Which of 12 crystals that contain cadmium has an effective hole mass of 1.88 mₑ, within 0.09 mₑ? We calculate the effective hole mass one candidate at a time with PBE in CP2K 2026.2. All structures had been relaxed with PBEsol prior to these calculations.

Below, each candidate is given with its band gap from prior calculations.

| candidate | structure | band gap (eV) |
|---|---|---|
| MgZn2CdO4 | P3m1 | 0.44 |
| Zn6Cd2Se3S5 | P3m1 | 0.88 |
| MgGa2In2CdO8 | Pm | 1.26 |
| Cd3Te3O10 | P2_1 | 2.17 |
| BaSrCdO3 | Imm2 | 0.78 |
| CdSe | P6_3mc | 0.59 |
| ZnCd2S3 | C2 | 1.37 |
| MgZnCd2O4 | Pm | 0.54 |
| MgCd2Te2Se | P3m1 | 0.64 |
| Mg4Cd3Se3S4 | R3m | 1.24 |
| ZnCdGeSnO6 | R3 | 1.48 |
| CdPbTe2 | Cm | 0.81 |

The choice of the next candidate follows a trend seen in earlier results for crystals that contain cadmium: a larger band gap mostly accompanies a larger effective hole mass.

The first candidate is Mg4Cd3Se3S4, with an effective hole mass of 0.45 mₑ.

Since the value lies below the target, we choose Cd3Te3O10, a crystal with a larger band gap (2.17 eV). It returns 2.81 mₑ.

To lower the result, the search moves to a smaller band gap with ZnCdGeSnO6 (1.48 eV), which gives 2.55 mₑ.

Since the value lies above the target, we choose MgGa2In2CdO8, a crystal with a smaller band gap (1.26 eV). It returns 1.89 mₑ.

This crystal meets the target of 1.88 mₑ within the tolerance, so the search stops here.